**Search for the pressure at which Ta2WMoN4 (P3m1) reaches a target lattice parameter a**

Which pressure gives Ta2WMoN4 (P3m1) a lattice parameter a of 2.8612 Å, within 0.0010 Å? This is determined with PET-OMAD-S in UPET. The available settings are limited to 0, 2, 4 and 8 GPa.

Starting at 0 GPa gives 2.8678 Å.

The value so far is too high. Since pressure usually shortens the lattice parameters, the next run uses 4 GPa, which gives 2.8558 Å.

A straight line through the last two runs reaches the target at about 2.2 GPa. The nearest available setting, 2 GPa, gives 2.8617 Å.

This is within the tolerance. The search is complete after three runs.